My goal was a lattice parameter b of 4.869 Å for Nb2O5 (C2/c), within 0.002 Å, by adjusting the share of Nb replaced by V. I did the calculations in the unnamed plane-wave code at the r2SCAN level. Runs are possible only at 0, 5, 8.33 and 12.5 %.

I began with 0 %, which gave 4.893 Å. The value from my first run was too high, and that run had used the last setting available in that direction. That left one side only, so I tried 5 % and got 4.882 Å. Following a straight line through the last two results, I expected the target near 10.9 %. So I tried 12.5 %, the nearest setting, and got 4.866 Å. The target lies between the results at 5 % and 12.5 %, so I tried 8.33 %, which is between them. It gave 4.874 Å. I ended without a setting that works. 8.33 % and 12.5 % are adjacent settings whose results bracket 4.869 Å, yet both miss the tolerance. 12.5 % comes closest at 4.866 Å, and interpolating linearly puts the target near 10.9 %.